I wanted to find out which of 8 crystals of space group I4/mmm had an elastic constant C11 of 221.0 GPa, within 9.0 GPa. The candidates were calculated one at a time with PET-OMat-S in UPET.

From earlier calculations, the volume per atom of every candidate was already known. These values are listed below.

| candidate | volume per atom (Å³) |
|---|---|
| TaAl2Pt | 15.945 |
| Ag4WO4 | 14.709 |
| MnNi4 | 10.801 |
| NiAgRh2 | 14.212 |
| ThNi2Si2 | 15.875 |
| Hf2TiC3 | 11.838 |
| Ti2NbN3 | 10.152 |
| CoCu2 | 11.518 |

Among crystals of space group I4/mmm, a larger volume per atom had mostly come with a lower elastic constant C11 in earlier results, so this trend was followed when picking candidates.

The first candidate was Ti2NbN3, with a calculated elastic constant C11 of 446.0 GPa. Because the result was too high, the search turned to a larger volume per atom. Ag4WO4, with a volume per atom of 14.709 Å³, gave 140.9 GPa. This was too low, so a crystal with a smaller volume per atom was chosen next: Hf2TiC3, whose volume per atom was 11.838 Å³. It gave 448.3 GPa. The last two results, joined by a straight line, pointed to a volume per atom of about 13.961 Å³. The next candidate was therefore NiAgRh2, with 14.212 Å³, and it gave 225.3 GPa. Since this was close enough to 221.0 GPa, this crystal was the one looked for and the search ended after four runs.